Among 15 films that contain tin, I look for one whose work function is 4.629 eV within 0.060 eV. Each candidate gets its own PBE calculation in VASP. The table gives the mean nearest-neighbour distance of each candidate, taken from earlier calculations.

```
candidate       crystal structure                     film  mean nearest-neighbour distance (Å)
Ni2CuSn(100)                 Ama2                    6.5 Å                                2.575
AuPdSn2(10-10)              P-3m1                   14.6 Å                                2.756
Ni3Sn4(001)                  C2/m                   15.3 Å                                2.586
AlNi2Sn(001)                    –  10 Å, Sn at the surface                                2.487
AuSn4(001)                   Ccce                   13.3 Å                                2.838
MgSnN2(11-20)               P-6m2                    7.5 Å                                2.117
Y2GaSn2As(010)               Amm2                    6.6 Å                                3.023
Si5SnC2(010)                   Cm                    5.4 Å                                2.019
Ni3CuSiSn(001)                  –  13 Å, Si at the surface                                2.446
PtSn2(111)               fluorite                    7.6 Å                                2.809
ZnPtSn2(11-20)              P-3m1                    8.8 Å                                2.678
Li5Sn2(0001)                 R-3m                    6.6 Å                                2.717
LaPdRuSn2(100)              I-4m2                    8.9 Å                                2.676
La9InSn2(111)                   –   9 Å, Sn at the surface                                3.432
MnNi2Sn(110)              Heusler                    6.4 Å                                2.554
```

In earlier results for films that contain tin, the work function mostly went down when the mean nearest-neighbour distance went up. This guides the search.

The search begins with PtSn2(111). Its work function is 4.226 eV.

Below the target. A crystal with a smaller mean nearest-neighbour distance comes next, Ni2CuSn(100) with 2.575 Å, giving 4.624 eV.

This is the crystal I was looking for, so the search ends here.